The question is at which pressure the volume per atom of NaMgAs (P4/nmm) reaches 22.49 Å³, within 0.06 Å³. It is answered by PET-OMAD-S calculations in UPET. Runs may be carried out at 0, 0.5, 1 and 2 GPa, and at no other settings.

The search is started at 0 GPa, where 22.78 Å³ results. Because pressure lowers the volume per atom, a value that is too high indicates on which side the next setting should lie. The setting 0.5 GPa was taken and yielded 22.45 Å³. The result lies close enough to the target, and no further runs are needed. In total, two runs were made. An exact 22.49 Å³ would be expected at about 0.439 GPa, as interpolated between the runs.